The question is which pressure brings the effective hole mass of LiCuCl2 (R-3m) to 1.618 mₑ, within 0.030 mₑ. Calculations with r2SCAN+D3(BJ) in the unnamed code answer it. Runs are possible only at 0, 3, 6, 9 and 12 GPa.

First setting: 0 GPa. Result: 1.909 mₑ. The first setting lay at the edge of the range. The resulting value was too high. The search could only continue in one direction. It continued with 6 GPa. The value there is 1.530 mₑ. The target lies between the results at 0 GPa and 6 GPa. The next run is at 3 GPa, between the two. It gives 1.687 mₑ. The results for 3 GPa and 6 GPa straddle 1.618 mₑ. These settings are neighbours. Neither result is close enough. 3 GPa gives the nearest value, 1.687 mₑ. A straight line between the two results meets the target near 4.3 GPa.